Using VASP and PBE, we sought the thickness of a film with (110) faces at which the band gap of GaAs (zinc blende) comes to 0.883 eV, with a tolerance of 0.040 eV. No setting other than 4.1, 8.1, 12.2 and 16.3 Å can be run.

Starting at 16.3 Å, we obtain 0.714 eV. With the first run at an extreme setting and its value too low, the search can only continue to one side. 12.2 Å gives 0.862 eV. The result is within tolerance, which ends the search after two runs.